Search among crystals that contain nickel for a set density of states near the Fermi level

Among 8 crystals that contain nickel, one with a density of states near the Fermi level of 0.50 states/eV per atom (tolerance 0.01 states/eV per atom) is sought. The density of states near the Fermi level is calculated candidate by candidate using HISS in the unnamed plane-wave code. These calculations start from structures that had already been relaxed with PBEsol.

Each candidate's mean atomic mass is available beforehand and is given in the table.

```
candidate,structure,mean atomic mass (u)
MnNi3,Cu3Au type,57.75
SrNiWAs2,I-4m2,96.00
MnNiGe,P6_3/mmc,62.09
MnGaNi,P6_3/mmc,61.12
CoNi8,I4/mmm,58.72
MnNiSi,P6_3/mmc,47.24
MnNiSn,P6_3/mmc,77.45
SrTaNiAs2,I-4m2,95.42
```

Earlier results for crystals that contain nickel show that those with a higher mean atomic mass mostly have a higher density of states near the Fermi level, which guides the choice of candidate.

The search starts with MnNi3, which gives 0.22 states/eV per atom.

As the result is too low, the search moves to a higher mean atomic mass, choosing SrTaNiAs2 (95.42 u). This gives 0.50 states/eV per atom.

This is the crystal being sought, so the search ends here.